### Finding the biaxial strain in the (110) plane that gives Co2Ni3Cu3 (P4mm) a chosen density

Using EAM in LAMMPS 22 Jul 2025, we look for the biaxial strain in the (110) plane at which Co2Ni3Cu3 (P4mm) has a density of 8.952 g/cm³, give or take 0.010 g/cm³. In this workflow the setting can take the values -1, 0, +1 and +2 % and nothing in between.

Our first setting is 0 %. The result is 8.886 g/cm³. So far the result is too low, and stretching a crystal usually lowers its density. The search therefore moves to -1 %, on the side that corrects this, and obtains 8.957 g/cm³. With that, the target is reached within the tolerance and the workflow stops. Exactly 8.952 g/cm³ would correspond to about -0.93 %, interpolated between the runs.